I am looking for the pressure at which the basal-plane lattice thermal conductivity at 300 K of Sr2ZnN2 (I4/mmm) comes to 9.31 W/(m K) (within 0.40 W/(m K)), using PET-OMat-S in UPET. Runs are possible only at 0, 5, 10 and 20 GPa, so the answer has to come from these settings.

My first calculation was at 0 GPa. The result is 4.13 W/(m K). First run: extreme setting, value too low. Remaining settings lie on one side. Run at 5 GPa gives 7.25 W/(m K). Drawing a straight line through the last two results, I estimate the target at roughly 8.3 GPa. I ran the closest available setting, 10 GPa, and got 9.37 W/(m K). This result lies within the tolerance, and I ended the search at this point.